This entry seeks the number of layers at which PtO2 (CdI2 type) has a band gap of 1.45 eV. A deviation of 0.02 eV is accepted. The runs use rev-vdW-DF2 in VASP. Each run must use one of the settings 1, 2, 3 and 4 layers.

At 4 layers the result is 1.33 eV. The opening run used the extreme setting at one end. Its value lay below the target. The remaining candidates all lie on one side of it. Of these, 2 layers comes next. It yields 1.45 eV. With 1.45 eV, the run at 2 layers lies within the tolerance. The search is complete after two runs.